The target is a density of 11.668 g/cm³ ± 0.020 g/cm³ for Ta2Nb2WC5 (R-3m). The biaxial strain in the (0001) plane is varied and each setting is evaluated with PET-MAD-S 1.6 in UPET. Calculations are available only at the following settings: -2, -1, 0, +1 and +2 %.

The first run, at 0 %, gives 11.907 g/cm³. It is known that stretching a crystal usually lowers its density. As the value so far is too high, the search moves to +1 %, which gives 11.792 g/cm³.

From a straight line through the last two runs, the target lies at about +2.1 %. The run at +2 %, the closest available setting, gives 11.676 g/cm³. This meets the target of 11.668 g/cm³ within tolerance, and the search stops.